The aim is to locate the biaxial strain in the (0001) plane for which GeO2 (P3_221) has a band gap of 3.86 eV, accurate to 0.01 eV, and VASP calculations at the LAK level serve this purpose. Because runs can be performed only at 0, +1, +2 and +3 %, the discussion that follows is confined to these settings.

The opening run is made at 0 % and returns 3.98 eV. A value that is too high at the very end of the range leaves only the settings on one side to be tried, and the search accordingly moved to +1 %, where the result was 3.94 eV.

On a linear estimate the target lies at about +3.0 %, and at +3 %, the nearest setting available, one obtains 3.86 eV. Since this meets the target of 3.86 eV within the tolerance, the search ended here, having required three runs in all.

The following table gathers all of the runs just described, kept in their original sequence.

| strain (%) | band gap (eV) |
|---|---|
| 0 | 3.98 |
| 1 | 3.94 |
| 3 | 3.86 |